The aim is to find the biaxial strain in the (0001) plane at which AlGaSbAs (P3m1) has a strain normal to the plane of −0.9 %, within 0.1 %. The runs were made with PET-OMAD-S in UPET 0.3.1. Runs are possible at -2, -1, +1 and +2 %, and not at any setting in between.

A first run is made at +1 %. It gives −0.5 %. It is known that a crystal that is stretched in a plane usually gets thinner across it. As the value obtained so far is too high, the search moves to +2 %, and the result there is −0.9 %. This is within the tolerance of the target, so the search ends after two runs.